## The biaxial strain in the (100) plane at which BaCa2PbO (P4/mmm) attains a given density

At what biaxial strain in the (100) plane does the density of BaCa2PbO (P4/mmm) come to 5.361 g/cm³, within 0.006 g/cm³? This is settled by calculations with PBE in SIESTA 5.4.2. Calculations are available only at -0.5, 0, +0.5 and +1 %.

Starting at 0 %, the result is 5.378 g/cm³.

The value so far is too high. Since stretching a crystal usually lowers its density, the next setting is +0.5 %, which gives 5.346 g/cm³.

The target of 5.361 g/cm³ lies between the results for the neighbouring settings 0 % and +0.5 %, yet neither comes within the tolerance. The closer is +0.5 %, with 5.346 g/cm³, and a straight line between the two results reaches the target at about +0.27 %.